Target: a mean nearest-neighbour distance of 2.4112 Å for SiGe5 (Imm2), within 0.0010 Å. Setting varied: biaxial strain in the (001) plane. Each run is calculated with PBEsol in the unnamed code. Runs are available only at the following settings: -0.75, 0, +0.75 and +1.5 %.

The initial run is made at 0 % and gives 2.4183 Å.

−0.75 % is chosen next because the value is too high and stretching a crystal usually moves its atoms apart. The calculation returns 2.4109 Å.

This value is close enough to the target, and the search stops here.